Picking a crystal by its band gap from crystals that contain gallium

The task: among 10 crystals that contain gallium, find one with a band gap of 1.3 eV, within 0.1 eV. Each candidate takes a PBEsol calculation in FLEUR, run one after another. Before these calculations, the structures had been relaxed with a different method, PBE. The mean atomic mass of every candidate is already known:

```
candidate    structure  mean atomic mass (u)
TiGa5Co         P4/mmm                    65
Al3GaP4          P-43m                    34
LuGa5Co         P4/mmm                    83
GaInSbAs           R3m                    95
Ga2SbN            P3m1                    69
Ga2InN3          P-3m1                    49
YAlGaN3           Imm2                    38
AlGaAg2Se4         I-4                    79
ScGaO3             R3c                    33
GaPt12GeSn2     I4/mmm                   170
```

Among crystals that contain gallium, a higher mean atomic mass mostly goes with a smaller band gap, according to earlier results. This helps us choose.

1. The calculation for LuGa5Co, the first candidate, gives 0.0 eV.
2. This lies below the target. A crystal with a lower mean atomic mass comes next, namely YAlGaN3 (38 u), and the result is 1.3 eV.

That matches 1.3 eV closely enough, and we have found our crystal.